Sought is a crystal among 16 crystals that contain strontium whose effective hole mass lies within 0.050 mₑ of 1.620 mₑ. Calculations use PBEsol in CP2K 2026.2, one candidate after another. The minimum direct gap of each candidate is known from earlier calculations:

| candidate | structure | minimum direct gap (eV) |
|---|---|---|
| SrYGaO4 | I4mm | 4.15 |
| Sr2TaBiO6 | C2/m | 2.54 |
| SrHfCO | P3m1 | 1.60 |
| SrMgBr4 | P4/mmm | 1.88 |
| BaSrNb4O12 | P2/m | 3.69 |
| BaSrZr2O6 | R3m | 3.15 |
| Sr2NbBiO6 | I4/m | 2.08 |
| Sr4Hf3O10 | I4/mmm | 3.97 |
| Ba2SrTi3O9 | Amm2 | 2.37 |
| SrZn2AsP | P3m1 | 0.43 |
| Ba3SrTaNbO9 | P3m1 | 3.10 |
| Sr2ScNbO6 | P4/mmm | 0.93 |
| Sr2HfTiO6 | Amm2 | 2.96 |
| BaSrP4O12 | P2/m | 5.22 |
| SrMgSe2 | P4/mmm | 0.76 |
| Sr2TiO4 | I4/mmm | 2.13 |

Earlier results for crystals that contain strontium show that those with a larger minimum direct gap mostly have a larger effective hole mass. This guides the choice of the next candidate. The first candidate is Sr2HfTiO6, with an effective hole mass of 1.227 mₑ. That is too low, so a crystal with a larger minimum direct gap comes next: Sr4Hf3O10, with a minimum direct gap of 3.97 eV. It gives 1.268 mₑ. Below the target: a larger minimum direct gap is needed, and BaSrP4O12, at 5.22 eV, gives 2.718 mₑ. Next comes SrYGaO4, whose minimum direct gap of 4.15 eV is nearest to 4.27 eV, where a straight line through the last two results reaches the target. It gives 1.596 mₑ. Here the crystal meets the target of 1.620 mₑ, and no further candidates need checking.